One at a time, candidates from 9 crystals with the zinc-blende structure are calculated with HSE06 in PySCF, until one shows a minimum direct gap of 1.780 eV within 0.070 eV. The calculations start from structures that had already been relaxed with r2SCAN.

The table below gives the mean atomic mass of every candidate, which is known in advance.

\begin{tabular}{lr}
\hline
candidate & mean atomic mass (u) \\
\hline
InAs & 94.87 \\
GaAs & 72.32 \\
AlAs & 50.95 \\
CdSe & 95.69 \\
TiC & 29.94 \\
BN & 12.41 \\
CdS & 72.23 \\
SiGe & 50.36 \\
ZnTe & 96.49 \\
\hline
\end{tabular}

Among crystals with the zinc-blende structure, a higher mean atomic mass has mostly gone with a smaller minimum direct gap in earlier results, and the search uses this as a guide.

The first candidate is SiGe, with a minimum direct gap of 2.681 eV. Since the value is too high, the search turns to a higher mean atomic mass, choosing AlAs (50.95 u). It gives 2.892 eV. Contrary to the rule of thumb, AlAs took the value further from the target. The mean atomic mass is evidently not the only factor, and the search goes on. To bring the value down, a crystal with a higher mean atomic mass is chosen: CdS, at 72.23 u. It gives 1.801 eV. Since the value is within the tolerance, this crystal is the answer, and no further crystals need to be checked.